At what biaxial strain in the (0001) plane does the minimum direct gap of Al2SeS (P-6m2) reach 2.022 eV, within 0.030 eV? Calculations with LDA in FLEUR MaX-R8.1 answer this. The structures were relaxed beforehand with PBE+D3(BJ). Runs are possible only at 0, +0.8, +1.6 and +2.4 %.

We start at 0 % and get 2.213 eV.
The result is too high, and the first run sat at the edge of the range. So only one direction is left. Running +1.6 % gives 1.834 eV.
A straight line through the last two results points to +0.81 %. The nearest setting we can use is +0.8 %. It gives 2.023 eV.
That is within the tolerance, so no further run is needed. Total: three runs.